**Progress report: share of Zn replaced by Mg and the volume per atom of Zn2CdO3 (R3)**

The aim of this search is the share of Zn replaced by Mg that brings the volume per atom of Zn2CdO3 (R3) to 13.71 Å³ within 0.01 Å³. All runs use MACE-MPA-0 in MACE. I can only run calculations at the following settings: 0, 25, 50, 75 and 100 %.

I started at 50 %, which gives 13.75 Å³.

The result lies above the target. To find out which way to go, I added a run at 100 %, with a result of 13.68 Å³.

From a straight line through the two most recent points, the target should be near 79 %. Running at 75 %, the closest available setting, gives 13.71 Å³.

This is within the tolerance, so I stopped the search after three runs.